# Dependence of the density of NbSe2 (P6_3/mmc) on pressure

The question is at which pressure the density of NbSe2 (P6_3/mmc) comes to 7.11 g/cm³ to within 0.02 g/cm³. It is answered by calculations with PBE+D3(BJ) in GPAW 26.7.0. No setting other than 0, 1, 2 and 3 GPa can be used in the runs.

At 0 GPa the first result is 6.77 g/cm³. At this stage the result is too low, and pressure raises the density. Setting 2 GPa is therefore run next. It gives 7.01 g/cm³. Drawing a straight line through the two latest results puts the target near 2.8 GPa, so the next run is at 3 GPa. It gives 7.12 g/cm³. The value is within the tolerance, which ends the search after three runs.

The following table lists the runs in full, in the order in which they were done.

| pressure (GPa) | density (g/cm³) |
|---|---|
| 0 | 6.77 |
| 2 | 7.01 |
| 3 | 7.12 |